Solving for the pressure at which Mg4CBr4 (I4/mmm) reaches a target density

The question is at which pressure the density of Mg4CBr4 (I4/mmm) reaches 4.188 g/cm³. A tolerance of 0.020 g/cm³ is allowed. Calculations with PBE+D3 in SIESTA 5.4.2 answer it. The search is limited to the settings 0, 1.5, 3 and 6 GPa.

The first run is at 1.5 GPa. It gives 4.078 g/cm³.

The value so far is too low. We know that pressure raises the density. The next setting is therefore 3 GPa. It gives 4.175 g/cm³. This is close enough. The search is complete after two runs.